The target is a Debye temperature of 2204 K for Ge (diamond), to within 90 K. The setting varied is share of Ge replaced by C, and each run uses PBEsol in VASP 6.6.1. Runs exist for 0, 37.5, 50, 87.5 and 100 % only.

The first run, at 37.5 %, gives 559 K.
This is too low. A single run does not show which way to go, so a second run is made at 87.5 %. It gives 1422 K.
The direction was right but the step too small. At 100 %, further on, the result is 2226 K.
The search is complete after three runs, since the result lies within the tolerance.

The runs described above are listed below in the order in which they were made.

```
share replaced (%)  elastic Debye temperature (K)
37.5                                          559
87.5                                         1422
100                                          2226
```